The target is a band gap of 0.85 eV, with a tolerance of 0.09 eV, among 8 crystals that contain gallium. Each candidate is calculated separately with r2SCAN+rVV10 in VASP 6.6.1. The crystal structures were relaxed with PBE beforehand, and these calculations use those geometries.

Every candidate has a known mean atomic mass, shown in the following table.

```
candidate	structure	mean atomic mass (u)
AlGa3In2Sb6	P3m1	99.7
Al2GaInSe6	R3	71.2
LuAl2GaS6	R3	49.1
GaIn3Sb4	P-43m	112.7
Sc2AlGaO6	Cm	28.3
AlGa4N5	R3m	37.6
GaW4S8	F-43m	81.7
Al8GaInAs10	Cm	57.5
```

Among crystals that contain gallium, a higher mean atomic mass has mostly gone with a smaller band gap in earlier results, so the next candidate is chosen accordingly.

1. Starting with GaW4S8, the calculated band gap is 0.00 eV.
2. To bring the value up, the next candidate has a lower mean atomic mass: Al2GaInSe6 (71.2 u). The result is 0.49 eV.
3. Drawing a straight line through the last two results gives a mean atomic mass of roughly 63.5 u. The closest remaining match is Al8GaInAs10 at 57.5 u, with a result of 1.68 eV.

After three runs, the search ends without a match. Going by the results so far and the rule that guided the search, the crystal we want should have a mean atomic mass between 57.5 u and 71.2 u, but none of the untried candidates falls in that window. The closest result was that of Al2GaInSe6, at 0.49 eV.